Which of 10 films that contain zinc has an ionisation energy of 6.00 eV, within 0.08 eV? To answer this, PBEsol calculations in CP2K 2026.2 were run for one candidate at a time. Values of band gap for all candidates were available from earlier calculations and are tabulated below.

| candidate | crystal structure | film | band gap (eV) |
|---|---|---|---|
| Sr3Zn2S5(001) | – | 15 Å, Zn at the surface | 0.232 |
| MgZnTe2(11-20) | R3m | 8.8 Å | 2.046 |
| ZnS(10-10) | wurtzite | 13.1 Å | 2.185 |
| ZnTe(10-10) | wurtzite | 11.1 Å | 1.612 |
| NaZnF3(001) | Pnma | 8.1 Å | 3.623 |
| ZnMoO4(110) | P2/c | 3.6 Å | 3.022 |
| ZnHgSeS(11-20) | P3m1 | 10.1 Å | 1.113 |
| Zn5TeSe2S2(010) | Imm2 | 8.0 Å | 1.557 |
| ZnHgSe2(10-10) | P6_3mc | 10.8 Å | 0.518 |
| MgZn3Se2S2(11-20) | P3m1 | 3.9 Å | 2.991 |

For films that contain zinc, earlier results indicated that the ionisation energy was mostly higher when the band gap was larger. Candidates were picked on that basis.

Candidate 1, NaZnF3(001), gave an ionisation energy of 7.23 eV.

Above target, so the search moved to a smaller band gap: ZnS(10-10) (2.185 eV) gave 5.98 eV.

With this result inside the tolerance, the crystal was identified and no further candidates were examined. The search used two runs.